### Searching crystals that contain nitrogen for a target volume per atom

The task is to find, among 11 crystals that contain nitrogen, one with a volume per atom of 13.0 Å³, to within 0.4 Å³. Each candidate needs its own SevenNet-l3i5+D3(BJ) calculation in SevenNet. Here is the known mean atomic mass of each candidate.

\begin{tabular}{lrr}
\hline
candidate & structure & mean atomic mass (u) \\
\hline
GaN & wurtzite & 41.9 \\
Y3AlGaIn3N8 & C222 & 51.2 \\
In2PN & Pmc2\_1 & 68.7 \\
LiN3 & R-3m & 12.2 \\
Al2GaInN4 & Cm & 36.8 \\
Sc2GaInN4 & P-42m & 41.3 \\
Si5PbN8 & R-3m & 32.8 \\
Ga3In2As4N & R3m & 75.3 \\
Ga2InN3 & P3m1 & 49.4 \\
Sc4InN5 & C2/m & 36.5 \\
Be2InN2Cl & P-6m2 & 32.7 \\
\hline
\end{tabular}

The choice follows a trend from earlier results for crystals that contain nitrogen. Where the mean atomic mass is higher, the volume per atom is mostly larger as well. You start with Ga3In2As4N, which gives 22.5 Å³. Since the value exceeds the target, Si5PbN8 comes next, with a lower mean atomic mass of 32.8 u. It gives 9.4 Å³. A straight line through the last two results puts the target at a mean atomic mass of about 44.5 u. Of the candidates left, GaN comes nearest with 41.9 u, and it gives 11.5 Å³. The last two points suggest, on a straight line, a mean atomic mass of roughly 48.4 u. Among the remaining crystals Ga2InN3 is closest, at 49.4 u. Its result is 12.9 Å³. The value is close enough to 13.0 Å³, so this crystal is the answer.